I want to know at which biaxial strain in the (001) plane the in-plane stress of AlGa5As6 (Cm) reaches 0.11 GPa, within 0.03 GPa. I answer this with CHGNet 0.3.0 calculations in the chgnet package. The available runs cover -1, -0.5, +0.5 and +1 % and nothing in between.

The run at −0.5 % comes out at −0.19 GPa.

At this point the value was too low, and it is known that more stretching needs more tensile stress. Following that, I tried +1 %, which gave 0.28 GPa.

By a linear estimate from the last two runs, the target lies near +0.46 %. I run the closest available setting, +0.5 %, and get 0.10 GPa.

That is within the tolerance, so I ended the search here after three runs.